Setting the biaxial strain in the (001) plane to reach a chosen volume per atom in Ni4Si3Ge (Amm2)

The task is to set the biaxial strain in the (001) plane so that the volume per atom of Ni4Si3Ge (Amm2) is 11.82 Å³, give or take 0.02 Å³. We use PBEsol calculations in VASP. The runs are limited to -0.75, 0, +0.75 and +1.5 %.

At 0 %, the first run gives 11.71 Å³. The value so far is too low. We know that stretching a crystal usually gives it more volume. So the next run used +1.5 %. It gave 11.96 Å³. From the last two runs, a straight line puts the target near +0.66 %. We use +0.75 %, which is nearest. This gives 11.83 Å³. That is close enough to the target of 11.82 Å³. The search stops here.